We search 12 crystals of space group R-3m for a longitudinal speed of sound of 4.3 km/s, within 0.1 km/s. Each candidate is calculated in turn with WC in SIESTA. We already have the mean atomic mass for every candidate, as follows.

```
candidate  mean atomic mass (u)
Sn2SeO3                   60.73
ZnPbS2                    84.17
InAgS2                    71.70
Tl2BrCl                  131.03
Ta2Al3Co                  83.63
TiCuO2                    35.85
InAgSe2                   95.16
CaPbF4                    53.88
MgSnN2                    42.76
NaYS2                     44.00
ZnSnS2                    62.05
Sr2AsBr                   82.52
```

Earlier results for crystals of space group R-3m show that those with a higher mean atomic mass mostly have a lower longitudinal speed of sound. This guides the choice.

1. The first candidate is Tl2BrCl. Its longitudinal speed of sound comes out at 2.3 km/s.
2. The result falls short of the target. We move to InAgSe2, with a lower mean atomic mass of 95.16 u, and get 3.9 km/s.
3. A linear estimate from the last two results gives a mean atomic mass of about 86.19 u. The closest remaining candidate is ZnPbS2 (84.17 u), which gives 4.3 km/s.

That is within the tolerance, so this crystal is the one sought. The search took three runs.